Sought is the strain along [111] under uniaxial stress at which GaAs (zinc blende) has a mean nearest-neighbour distance of 2.4920 Å, within 0.0040 Å. Calculations with GFN1-xTB in tblite are used. Calculations can be carried out only at -4.5, -3, -1.5 and 0 %.

At -4.5 %, a value of 2.4449 Å is obtained.

It is known that stretching a crystal usually moves its atoms apart. With the current value too low, -1.5 % was therefore chosen next, and 2.4804 Å was obtained.

A linear estimate from the last two runs puts the target near -0.5 %. At 0 %, the closest setting available, 2.5014 Å is obtained.

The search ends without a match. The results for -1.5 % and 0 %, which are adjacent settings, bracket 2.4920 Å, yet both fall outside the tolerance. 0 % comes closest, at 2.5014 Å. Linear interpolation places the target at roughly -0.7 %.